## Searching among crystals that contain barium for a chosen minimum direct gap

This search covers 11 crystals that contain barium. The aim is a minimum direct gap of 2.706 eV, within 0.100 eV, calculated with revPBE in GPAW 26.7.0, one crystal after another. We take structures that were relaxed beforehand with PBE, not with the method of these calculations.

The table below gives the mean atomic mass, known in advance, for each candidate.

| candidate | structure | mean atomic mass (u) |
|---|---|---|
| BaSrMg4As4 | P-3m1 | 62 |
| Ba2ScTaO6 | P4/mmm | 60 |
| Ba2HfTiO6 | P4mm | 60 |
| BaCaZr2O6 | Imm2 | 46 |
| Ba3Ti2SnO9 | Cm | 51 |
| Ba2TaBiS6 | Fm-3m | 86 |
| BaSrMg4P4 | P-3m1 | 45 |
| BaCaZr2O6 | P4/mmm | 46 |
| Ba2ZrTiO6 | P4/mmm | 51 |
| Ba2SrTi3O9 | Amm2 | 43 |
| BaF2 | Pnma | 58 |

Earlier results for crystals that contain barium show that those with a higher mean atomic mass mostly have a smaller minimum direct gap. This guides the choice of candidates.

First candidate: BaCaZr2O6 (P4/mmm). Its minimum direct gap comes out at 3.573 eV.

Above target, so a higher mean atomic mass is next: Ba3Ti2SnO9 (51 u) gives 2.630 eV.

This crystal fits 2.706 eV, so the search closes after two runs.